The question is simple to state: what share of O replaced by S gives MgAl2O4 (Cmcm) a gap between filled and empty levels of 4.792 eV, to within 0.070 eV? Calculations with r2SCAN+rVV10 in the unnamed code provide the answer. The settings at which I am able to carry out runs are 0, 2.5, 4.17 and 6.25 %.

My first run is at 2.5 %. The result is 5.472 eV.

The value is too high. With only one run I cannot tell in which direction to move, so I try 0 % next and obtain 6.191 eV.

The linear estimate from the last two runs puts the target at about 4.9 %. The nearest setting I can use is 4.17 %, and there I get 5.383 eV.

If I draw a straight line through the last two results, it meets the target near 7.2 %. I run the closest available setting, 6.25 %, and obtain 4.826 eV.

The result is close enough to the target, so I end the search after four runs.